Which of these 14 crystals of space group P3m1 that contain selenium has a longitudinal speed of sound of 3.70 km/s, within 0.04 km/s? I calculate the longitudinal speed of sound one candidate at a time, with PET-OMAD-S in UPET 0.3.1. The mean nearest-neighbour distance of every candidate is already known from earlier calculations. I list them here.

```
candidate,mean nearest-neighbour distance (Å)
ZnHgSe2,2.50
Zn3CdSe4,2.46
Zn3Te2Se,2.53
ZnCd2SeS2,2.44
Hg6Te3Se2S,2.68
HgCdSe2,2.64
BeCd3Se2S2,2.40
Zn4Te2SeS,2.47
Cd4TeSe2S,2.62
MgCd2Se3,2.60
MgZnSeS,2.42
ZnCdSeS,2.44
Ge2SnSe2S,2.69
Mg3ZnSe4,2.52
```

Previous results for crystals of space group P3m1 that contain selenium link mean nearest-neighbour distance and longitudinal speed of sound. Those with a larger mean nearest-neighbour distance mostly have a lower longitudinal speed of sound, and I choose on that basis. HgCdSe2 comes first. It gives 3.16 km/s. That is below the target. Next is Zn3Te2Se, with a smaller mean nearest-neighbour distance of 2.53 Å. Result: 3.90 km/s. That is above the target. Next is MgCd2Se3, with a larger mean nearest-neighbour distance of 2.60 Å. Result: 3.71 km/s. That is the crystal sought. I needed three runs to find it.